Crystals that contain gallium screened by mean nearest-neighbour distance

Target: a mean nearest-neighbour distance of 2.43 Å ± 0.03 Å. Candidates: 11 crystals that contain gallium. Method: PBEsol, VASP, one candidate per run. Below is the known mean atomic mass of every candidate.

```
candidate           mean atomic mass (u)
AlGa2In3N6 (P31m)                   49.6
Ga4BiP3 (P-43m)                     72.6
LuMgGa3In3 (P-4m2)                  94.1
Zn3Ga2Pt3 (Pmm2)                   115.1
Ga2In2AsN3 (Pmm2)                   60.8
SrGaCO2 (P4/mmm)                    40.3
YAlGa2N4 (R-3m)                     38.9
AlGa7C2O8 (P1)                      37.1
Ga4CdCuO8 (F-43m)                   41.6
Ga2In5As7 (R3m)                     88.4
LiGaPdF6 (P-31c)                    33.0
```

Within crystals that contain gallium, the mean atomic mass and the mean nearest-neighbour distance have so far tended to rise together, those with a higher mean atomic mass mostly having a larger mean nearest-neighbour distance. This informs the selection.

The calculation of AlGa2In3N6, as first candidate, yields 1.97 Å. Too low. Moving to a higher mean atomic mass, the search takes Ga2In5As7, whose mean atomic mass is 88.4 u, and obtains 2.56 Å. Joining the two latest results by a straight line places the target near a mean atomic mass of 79.9 u. Ga4BiP3, with 72.6 u, is the nearest remaining candidate and yields 2.43 Å. This is the crystal that was sought, and the search ends.